Which biaxial strain in the (0001) plane gives Si2GeSn (R3m) a density of states near the Fermi level of 0.098 states/eV per atom? We accept results within 0.005 states/eV per atom. The calculations use VASP with PBEsol. The choice is limited to -3.6, -2.4, -1.2 and 0 %. A run at a setting in between is not possible.

We begin with 0 % and obtain 0.072 states/eV per atom. We started at an extreme setting. The value there is too low. This leaves settings on one side only. Next comes −1.2 %, with a result of 0.098 states/eV per atom. It is within the tolerance. So two runs were enough to reach the target.